### Search over number of layers for a target electron affinity of GaSe (P6_3mc)

The aim is to find the number of layers at which GaSe (P6_3mc) has an electron affinity of 4.40 eV, within 0.01 eV. Each run is an LDA calculation in GPAW. Before these calculations, all structures were relaxed with r2SCAN+D3(BJ). The available settings are 1, 2, 3 and 4 layers, and runs at any other setting are not possible.

At 1 layer, the result is 4.11 eV. Too low at the extreme setting, so the next run moves inward. At 3 layers the result is 4.34 eV.

Still short of the target in the same direction, so the next run is at 4 layers. It gives 4.40 eV. This matches the target within tolerance. Three runs in total.